# Screening crystals that contain scandium for a crystal with a given elastic constant C12

This section identifies a crystal among 13 crystals that contain scandium whose elastic constant C12 equals 157.8 GPa within 6.0 GPa. Each candidate is calculated in turn with PET-MAD-S 1.6+D3(BJ) in UPET 0.3.1.

Earlier calculations provide the mean nearest-neighbour distance of each candidate, listed in the following table.

| candidate | mean nearest-neighbour distance (Å) |
|---|---|
| Sc4GaN5 (I4/mmm) | 2.17 |
| Sc4AlN5 (I4/mmm) | 2.12 |
| Y2ScInN4 (R3m) | 2.34 |
| LuSc3N4 (P-43m) | 2.11 |
| ScGaInN3 (P3m1) | 2.20 |
| ScBiTe2Se (R3m) | 2.90 |
| ScSbTeSe2 (R3m) | 2.76 |
| Y2Sc3Al2N7 (R3m) | 2.22 |
| YSc2InN4 (R-3m) | 2.29 |
| Lu2ScInN4 (R3m) | 2.30 |
| ScInO3 (R32) | 2.09 |
| ScInS2 (R-3m) | 2.73 |
| YScN2 (P4/nmm) | 2.24 |

The choice of candidates follows a trend seen in earlier results for crystals that contain scandium. In these, a larger mean nearest-neighbour distance usually comes with a lower elastic constant C12.

1. The search begins with Y2Sc3Al2N7, which yields 123.3 GPa.
2. The result lies below the target, which points to ScInO3 with its smaller mean nearest-neighbour distance of 2.09 Å. It yields 161.0 GPa.

The crystal thus meets the target of 157.8 GPa, and no further candidate is needed.